The aim was a band gap of 0.56 eV for CdTe (zinc blende), with a tolerance of 0.01 eV, reached by varying the biaxial strain in the (001) plane. All runs were done in SIESTA 5.4.2 at the LDA level. Runs were available for 0, +1, +2 and +3 %, and only for these.

A first run was made at 0 %. It gave 0.70 eV. The first run used a setting at one end of the range and gave a value that was too high. The search therefore moved to the only side left and tried +2 %, which gave 0.55 eV. This was within the tolerance, and the search ended after two runs.